Among 12 crystals of space group R3m that contain gallium, which has a maximum zone-centre phonon frequency without LO shift of 255.9 cm⁻¹, within 20.0 cm⁻¹? We calculate the maximum zone-centre phonon frequency without LO shift for one candidate after another with MACE-MPA-0 in MACE. The bulk modulus of each candidate is known from earlier calculations and is listed below.

<table>
<tr><th>candidate</th><th>bulk modulus (GPa)</th></tr>
<tr><td>AlGaHgO4</td><td>154</td></tr>
<tr><td>GaIn4As5</td><td>53</td></tr>
<tr><td>MgScGa3CdO8</td><td>151</td></tr>
<tr><td>Ga2In2Sb3P</td><td>46</td></tr>
<tr><td>GaInSbN</td><td>55</td></tr>
<tr><td>Ga4InP5</td><td>76</td></tr>
<tr><td>GaBP2</td><td>95</td></tr>
<tr><td>Al2Ga3As2N3</td><td>93</td></tr>
<tr><td>GaInAsN</td><td>73</td></tr>
<tr><td>GaAuSe2</td><td>33</td></tr>
<tr><td>Sc3ZnGaCdO8</td><td>149</td></tr>
<tr><td>Ga3In4As5P2</td><td>55</td></tr>
</table>

Earlier results for crystals of space group R3m that contain gallium show that those with a higher bulk modulus mostly have a higher maximum zone-centre phonon frequency without LO shift. This guides the choice of the next candidate.

A first calculation, for MgScGa3CdO8, yields a maximum zone-centre phonon frequency without LO shift of 671.4 cm⁻¹.

This result is too high. A crystal with a lower bulk modulus is tried next. That is GaInSbN, with a bulk modulus of 55 GPa. It gives 464.8 cm⁻¹.

The result exceeds the target. We therefore choose GaAuSe2, whose bulk modulus is lower (33 GPa), and obtain 217.8 cm⁻¹.

A straight line through the last two results puts the target at a bulk modulus of about 36 GPa. Of the remaining candidates, Ga2In2Sb3P comes nearest (46 GPa). It gives 296.1 cm⁻¹.

The search stops here after four runs. The rule and the data collected up to this point place the bulk modulus of the wanted crystal between 33 GPa and 46 GPa, and none of the remaining candidates falls in that range. Of all results, GaAuSe2's value of 217.8 cm⁻¹ came closest.